We want to find the pressure that brings the volume per atom of Sb (Pm-3m) to 26.00 Å³, with a tolerance of 0.10 Å³, using LDA calculations in CP2K. The setting cannot be varied freely here, because results can be obtained at 0, 2, 4, 6 and 8 GPa and at no other values.

Starting at 0 GPa, we find 28.41 Å³. At this stage the value is too high. It is known that pressure lowers the volume per atom, and so the setting 4 GPa should bring the value closer to the target. The run gives 26.81 Å³. A straight line through the last two runs reaches the target at about 6.0 GPa. The nearest available setting is 6 GPa, and it gives 26.19 Å³. The value moved the right way, though not far enough. A run further on, at 8 GPa, gives 25.64 Å³. No available setting meets the tolerance. The target of 26.00 Å³ lies between the results for the neighbouring settings 6 GPa and 8 GPa, but both miss it by too much. Of the two, 6 GPa comes closest, giving 26.19 Å³, and a straight-line interpolation between them places the target at about 6.7 GPa.